### Finding the biaxial strain in the (0001) plane that gives GaIn3Se3S (P3m1) a chosen volume per atom

The target is a volume per atom of 27.154 Å³ for GaIn3Se3S (P3m1), with a tolerance of 0.080 Å³. Runs with r2SCAN+D3(BJ) in VASP 6.6.1 are made at different values of the biaxial strain in the (0001) plane until it is met. The accessible settings are limited to -2, -1, 0, +1 and +2 %.

The initial run is made at 0 % and gives 27.532 Å³. Because stretching a crystal usually gives it more volume, the search can respond to a value that is too high in a definite way. It continues with −1 %. That run gives 27.144 Å³. This meets the target of 27.154 Å³ within the tolerance. Two runs were needed in total.